# Tuning the ionisation energy of PtSnS4 (single layer) by biaxial strain in its plane

At what biaxial strain in its plane does the ionisation energy of PtSnS4 (single layer) reach 6.32 eV, within 0.01 eV? Calculations with PBEsol in CP2K were used to find out. Calculations are available only at the following settings: -1, 0, +1 and +2 %.

A first calculation at −1 % yields 6.19 eV. The first run sat at one end of the available settings and its value came out too low. That leaves only the settings on one side, so the next run uses 0 %, which gives 6.25 eV.

From the last two runs, a linear estimate places the target at about +1.2 %. At +1 %, the closest available setting, the result is 6.31 eV. That is close enough to the target of 6.32 eV, and the search ends.

All runs mentioned so far are collected in the following table, in the order they were carried out.

| strain (%) | ionisation energy (eV) |
|---|---|
| −1 | 6.19 |
| 0 | 6.25 |
| 1 | 6.31 |